Using VASP with RPBE+D3, candidates among 10 crystals of three elements are calculated one by one until one has a minimum optical phonon frequency of 136 cm⁻¹, within 5 cm⁻¹. Known mean atomic masses of the candidates:

```
candidate        mean atomic mass (u)
InAlSb2 (P-4m2)                 96.33
B2SbAs (P-4m2)                  54.58
Al4SbAs3 (P3m1)                 56.81
Al2SbAs (P-4m2)                 62.66
Ga2SbAs (P-4m2)                 84.03
In2SbAs (P-4m2)                106.58
AlBP2 (P-4m2)                   24.93
InBP2 (P-4m2)                   46.89
GaBP2 (P-4m2)                   35.62
InB3Sb4 (P-43m)                 79.29
```

Earlier results for crystals of three elements show that those with a higher mean atomic mass mostly have a lower minimum optical phonon frequency. This guides the choice. Starting with Ga2SbAs, the minimum optical phonon frequency comes out at 58 cm⁻¹. To bring the value up, InBP2 is chosen (mean atomic mass 46.89 u, lower). Result: 114 cm⁻¹. On a linear estimate, the required mean atomic mass is about 32.30 u. The nearest remaining crystal, GaBP2 with 35.62 u, gives 167 cm⁻¹. Closest so far: InBP2, at 114 cm⁻¹. The search rule and the results point to a mean atomic mass from 35.62 u to 46.89 u for the wanted crystal, and no untried candidate has one in that range. Search closed after three runs with no crystal found.